Which of the 11 crystals that contain iodine has a minimum direct gap of 3.171 eV, to within 0.100 eV? Calculations with rVV10 in VASP 6.6.1 answer this, taking one candidate at a time. Known volume per atom of the candidates (earlier calculations):

| candidate | volume per atom (Å³) |
|---|---|
| ScPbAsI2 (P-6m2) | 41.2 |
| CdI2 (R-3m) | 36.8 |
| LuPbAsI2 (P-6m2) | 43.9 |
| YPbSbI2 (P-6m2) | 50.9 |
| YPbAsI2 (P-6m2) | 44.9 |
| CdI2 (CdI2 type) | 36.8 |
| BaIBr (half-Heusler) | 43.6 |
| YPbPI2 (P-6m2) | 42.5 |
| Pb3I5Br (P3m1) | 42.0 |
| H9C14I (Pnma) | 10.9 |
| H3CI (P2_1/c) | 15.6 |

In earlier results for crystals that contain iodine, the minimum direct gap mostly falls as the volume per atom rises: a larger volume per atom goes with a smaller minimum direct gap. The candidates are chosen accordingly. Starting with CdI2 (CdI2 type), the calculated minimum direct gap is 2.022 eV. Too low. Next: H3CI, with a smaller volume per atom (15.6 Å³). Result: 3.143 eV. This is the crystal sought. The search is complete after two runs.